To find the strain along [110] under uniaxial stress that gives ZrHf2NbO8 (P-4m2) a volume per atom of 11.353 Å³ (within 0.010 Å³), I ran a series of MACE-MPA-0 calculations in MACE 0.3.16. Of all the settings one might want, only -1.5, -0.75, 0, +0.75 and +1.5 % can actually be computed.

Starting at 0 %, the calculation gives 11.290 Å³. The value so far is too low. Since stretching a crystal usually gives it more volume, the next setting to try is +0.75 %, which gives 11.336 Å³.

That moved in the right direction but not far enough. Going further, to +1.5 %, gives 11.385 Å³. Between the neighbouring settings +0.75 % and +1.5 % the result passes through 11.353 Å³, but neither run lands within tolerance, so no setting qualifies. The nearest is +0.75 %, giving 11.336 Å³. A linear estimate between the two places the target near +1.01 %.

Here are all the runs described above, in the order they were made:

\begin{tabular}{lr}
\hline
strain (\%) & volume per atom (Å³) \\
\hline
0 & 11.290 \\
0.75 & 11.336 \\
1.5 & 11.385 \\
\hline
\end{tabular}